Using MS2 in GPAW, we calculate the minimum direct gap of 9 crystals that contain aluminium one by one until a value of 0.854 eV, within 0.050 eV, turns up.

The mean atomic masses of all candidates are available beforehand and listed here:

\begin{tabular}{lrr}
\hline
candidate & structure & mean atomic mass (u) \\
\hline
LaAlAsP & P3m1 & 67.9 \\
ScAl2InN4 & P4mm & 33.7 \\
AlGaAg2S4 & I-4 & 55.1 \\
LiAlSn & half-Heusler & 50.9 \\
LiHfAlPd & F-43m & 79.7 \\
GaAlSb2 & P3m1 & 85.1 \\
AlIn3As3P & P3m1 & 78.4 \\
ScAl3N4 & P-43m & 22.7 \\
GaAlP2 & I-42d & 39.7 \\
\hline
\end{tabular}

Among crystals that contain aluminium, a higher mean atomic mass has mostly gone with a smaller minimum direct gap in earlier results, and this guides which candidate we try. For AlGaAg2S4, the first crystal calculated, the minimum direct gap is 1.800 eV. The last value is too high. A higher mean atomic mass points to AlIn3As3P, at 78.4 u, which gives 0.660 eV. The result is below the target, which points to a crystal with a lower mean atomic mass. For LaAlAsP, with a mean atomic mass of 67.9 u, the value obtained is 0.879 eV. The result is close enough to 0.854 eV, so we have found the crystal we were after.